## Finding the biaxial strain in the (001) plane that gives LuNi2Si2 (I4/mmm) the density of states near the Fermi level we want

Our goal here is a density of states near the Fermi level of 0.686 states/eV per atom for LuNi2Si2 (I4/mmm), within 0.010 states/eV per atom. We vary the biaxial strain in the (001) plane and calculate each setting with LDA in FLEUR MaX-R8.1. We take the crystal structures as relaxed beforehand with r2SCAN, and compute everything here on top of them. The runs are limited to -3, -2, -1 and 0 %, and nothing in between.

Running first at 0 %, we get 0.600 states/eV per atom. Starting at an end of the range, we get a value that is too low. That leaves one direction to search in. −2 % comes next and gives 0.669 states/eV per atom. Good direction, too short a step. We go further, to −3 %, and get 0.717 states/eV per atom. Here the search runs out of settings. 0.686 states/eV per atom sits between what −3 % and −2 % give, and those two are neighbours, but each falls outside the tolerance. The best we have is −2 % at 0.669 states/eV per atom. A straight line between their results crosses 0.686 states/eV per atom near −2.4 %.